### Choosing the biaxial strain in the (001) plane for a target birefringence in TiO2 (P4_2/mnm)

The task is to find the biaxial strain in the (001) plane at which the birefringence of TiO2 (P4_2/mnm) reaches 0.2134, within 0.0030. We answer this with r2SCAN calculations in the unnamed code. The settings we are able to run are -1, -0.5, 0, +0.5 and +1 %, and no others.

Starting at +0.5 %, we obtain 0.2443. Too high so far. To see which way the value moves, we try 0 % and get 0.2294. A straight line through the last two runs reaches the target at about -0.54 %. The nearest setting available is -0.5 %, which gives 0.2149. This value is close enough to the target, and we stop after three runs.